Starting from 9 crystals that contain tin, candidates were calculated one by one with PBEsol in GPAW to find one with a volume per atom of 29.82 Å³, within 0.70 Å³. The following table lists the mean atomic mass of each candidate, which was known before any calculation.

| candidate | mean atomic mass (u) |
|---|---|
| Si3GeSn2 (Cm) | 65.7 |
| Sr2TiSnO6 (I4/m) | 43.8 |
| SnPb3Te2Se2 (C2/m) | 144.2 |
| Si4GeSn3C8 (R3m) | 39.8 |
| LiSn2As2 (R-3m) | 78.8 |
| LiCdSn (P6_3/mmc) | 79.4 |
| CdSn2Pb3Te6 (Cmmm) | 144.8 |
| TiSnO4 (P2_1/c) | 38.4 |
| Si5Sn3 (Pmm2) | 62.1 |

For crystals that contain tin, earlier results indicated that the volume per atom is mostly larger where the mean atomic mass is higher. This was used to pick candidates. First, Si4GeSn3C8 was calculated, giving 12.57 Å³. The result was below the target, and the next candidate was chosen with a higher mean atomic mass. This was SnPb3Te2Se2 (144.2 u), which gave 30.06 Å³. This crystal met the target of 29.82 Å³ and was therefore the one sought.